### SiSn (zinc blende): the share of Sn replaced by Ge required for a prescribed mean nearest-neighbour distance

We sought the share of Sn replaced by Ge at which the mean nearest-neighbour distance of SiSn (zinc blende) reaches 2.441 Å, within 0.010 Å, using r2SCAN calculations in VASP 6.6.1. Runs can be carried out only at 0, 25, 50, 75 and 100 %, with no intermediate settings.

The first run, at 100 %, gives 2.400 Å.
With the first run placed at one end of the range of settings and its result too low, all remaining candidates lie on a single side. Among them, 75 % comes next, and it gives 2.440 Å.
The value is within the tolerance, which ends the search.